Searching crystals of two elements for a target volume per atom

This memo tracks a search through 10 crystals of two elements for a volume per atom of 24.941 Å³, within 0.900 Å³. Each candidate is run separately with PBE+D3 in GPAW. Here is the known mean atomic mass for every candidate.

| candidate | structure | mean atomic mass (u) |
|---|---|---|
| CeP | rock salt | 86 |
| CdS | rock salt | 72 |
| InSe | P6_3/mmc | 97 |
| InTe | R3m | 121 |
| SrHg | CsCl type | 144 |
| CeO2 | fluorite | 57 |
| LaH3 | Fm-3m | 35 |
| GaAs | zinc blende | 72 |
| MgI2 | R-3m | 93 |
| CdO | wurtzite | 64 |

Within crystals of two elements, the volume per atom is mostly larger when the mean atomic mass is higher, based on earlier results. We lean on that here.

We start with MgI2. Its volume per atom is 34.859 Å³.

Above target, so on to CdO, where the mean atomic mass is lower (64 u). It gives 16.653 Å³.

Too low. Next is CdS (rock salt), whose mean atomic mass is higher at 72 u, and it gives 20.139 Å³.

The straight line through the two most recent results hits the target at about 83 u in mean atomic mass. Nearest remaining is CeP, at 86 u, giving 23.782 Å³.

That wraps up the search. Going by the results so far and the rule we used to guide it, the crystal we want should have a mean atomic mass between 86 u and 93 u, but none of the untried candidates falls in that range. The closest result was CeP's, at 23.782 Å³.